Calculations with PET-MAD-S 1.6 in UPET 0.3.1 are performed on one candidate at a time to find which of 12 crystals of space group Ama2 that contain sulfur has a volume per atom of 26.6 Å³, within 0.2 Å³. The table below lists the known mean atomic mass of each candidate.

```
candidate     mean atomic mass (u)
CdAg2SnSe2S2                 83.62
In2CdS4                      67.18
AlGaAg2S4                    55.09
GaInCdS4                     60.74
Mg2AlAgS4                    38.96
ZnCu2PbS4                    65.99
ZnCu2GeS4                    49.17
Ag2GePbS4                    77.98
ZnGa2S4                      47.58
Sr2SnS4                      60.31
Ca2SnS4                      46.73
Ga2CdS4                      54.30
```

Earlier results indicate that, within crystals of space group Ama2 that contain sulfur, the volume per atom mostly rises with the mean atomic mass: those with a higher mean atomic mass have a larger volume per atom. The search was directed on this basis.

The first crystal examined is Mg2AlAgS4, and its volume per atom is 22.0 Å³. The value is too low, and GaInCdS4, having a higher mean atomic mass of 60.74 u, is therefore examined. It gives 24.8 Å³. A straight line through the last two results places the target at a mean atomic mass of about 74.74 u. Of the remaining candidates, Ag2GePbS4 comes nearest (77.98 u) and gives 25.0 Å³. This result is too low, so a crystal with a higher mean atomic mass is taken next: CdAg2SnSe2S2, with a mean atomic mass of 83.62 u. It gives 26.7 Å³. This crystal is therefore the one that was sought, and the search was concluded after four runs.